### Finding the share of Hf replaced by Zr that gives Hf6CN5 (C2/m) a chosen mean nearest-neighbour distance

The goal is to find the share of Hf replaced by Zr that gives Hf6CN5 (C2/m) a mean nearest-neighbour distance of 2.288 Å, within 0.002 Å. Calculations with PET-MAD-S 1.6 in UPET are used for this. We were limited to runs at 0, 16.7, 66.7, 83.3 and 100 %.

A first run is made at 66.7 %. It gives 2.279 Å. This value is too low. One run does not show which way to go. So a second run is made at 16.7 %. It gives 2.258 Å. A straight line through the last two runs reaches the target at about 88 %. The nearest available setting is 83.3 %. It gives 2.283 Å. I drew a straight line through the last two results. It meets the target at about 97 %. The nearest setting is 100 %, which gives 2.288 Å. The result matches 2.288 Å within the tolerance. So the search stops after four runs.